It was to be found at which biaxial strain in the (0001) plane the mean nearest-neighbour distance of PtSe2 (CdI2 type) comes to 2.5088 Å, within 0.0007 Å. For this, calculations were run with LDA in SIESTA. Runs can only be carried out at the following settings: -2.25, -1.5, -0.75 and 0 %.

First, a run at 0 % was made, giving 2.5239 Å. It is known that stretching a crystal usually moves its atoms apart. With the current value too high, the search was therefore moved to -1.5 %, where 2.5137 Å was found.

A straight line through the last two results gives about -2.22 % for the target. The nearest available setting is -2.25 %, which gave 2.5091 Å. This lies within the tolerance, and the search was stopped after three runs.

A complete list of the runs is given below, in chronological order.

| strain (%) | mean nearest-neighbour distance (Å) |
|---|---|
| 0 | 2.5239 |
| -1.5 | 2.5137 |
| -2.25 | 2.5091 |